Searching among crystals that contain indium for a crystal with a prescribed minimum optical phonon frequency

The task is to identify, among 13 crystals that contain indium, a crystal whose minimum optical phonon frequency equals 42 cm⁻¹ within 4 cm⁻¹. Calculations are performed with SevenNet-l3i5 in SevenNet for one candidate at a time. Values of the bulk modulus from earlier calculations are available for all candidates and are listed below.

```
candidate,bulk modulus (GPa)
Sc3In5N8 (P-42m),126
InAuTeSe (P3m1),44
Sc5InN6 (C2/m),190
In2AuPtGe2 (R-3m),64
Al5In (C2/m),59
Sc6In2O (Fm-3m),73
La2ScIn9 (P-3m1),48
Al4InSb5 (Cm),43
In5As4P (R3m),50
Zn2GaIn3O8 (Cm),145
In2CdTe2Se2 (C2),22
Rb6AlInO6 (Cm),32
Sc2InN3 (P-3m1),180
```

Among crystals that contain indium, a higher bulk modulus has in earlier results mostly gone together with a higher minimum optical phonon frequency. The search uses this to decide which candidate to try. The first candidate is Rb6AlInO6, for which the minimum optical phonon frequency comes out as 28 cm⁻¹. Because the last result is too low, we move to Al5In, whose bulk modulus of 59 GPa is higher. The calculation yields 40 cm⁻¹. This crystal thus meets the target within the tolerance, which concludes the search after two runs.